# Which of the crystals that contain carbon has the density we want

You wanted to know which of the 11 crystals that contain carbon has a density of 11.242 g/cm³, within 0.300 g/cm³. Since the density has to be calculated for one candidate at a time, I ran them one after another with MS-B86bl in VASP. For every candidate the mean atomic mass was already available, as the table below shows.

| candidate | mean atomic mass (u) |
|---|---|
| YGaCO (P6_3mc) | 46.66 |
| Y6Al2C (Fm-3m) | 66.60 |
| HfTaVC3 (Imm2) | 74.40 |
| TaMo3C4 (Pm-3m) | 64.61 |
| YInCO (P6_3mc) | 57.93 |
| YAlCO (P6_3mc) | 35.97 |
| HfTaNbC3 (Imm2) | 81.40 |
| ZnCd2C3N6 (C2/m) | 34.19 |
| Zn2CdC3N6 (C2/m) | 30.27 |
| NiC (Cmcm) | 35.35 |
| SiC (P3m1) | 20.05 |

Among crystals that contain carbon, a higher mean atomic mass has mostly gone with a higher density in earlier results, which helped decide which candidate to try. My first choice was YInCO, and its density turned out to be 6.043 g/cm³. This was too low, which called for a higher mean atomic mass. I chose HfTaNbC3 at 81.40 u, and the result was 11.747 g/cm³. A straight line through the last two results puts the target at a mean atomic mass of about 79.32 u. Of the crystals left, HfTaVC3 comes nearest, at 74.40 u, and it gave 11.374 g/cm³. That makes this crystal the one being looked for, and the search stops here.